**Solution: choosing the strain along [010] under uniaxial stress that gives WSiGe (Cm) its wanted density**

The task is to find the strain along [010] under uniaxial stress at which WSiGe (Cm) has a density of 10.758 g/cm³, within 0.008 g/cm³. The runs use SevenNet-0 in SevenNet 0.13.0. Runs can be done only at 0, +1, +2 and +3 %.

At 0 %, the first run gives 10.808 g/cm³. So far the result is too high, and stretching a crystal usually lowers its density. This points to +1 % as the next setting. It gives 10.761 g/cm³. At +1 % the result is 10.761 g/cm³, which meets the target of 10.758 g/cm³. That took two runs in all.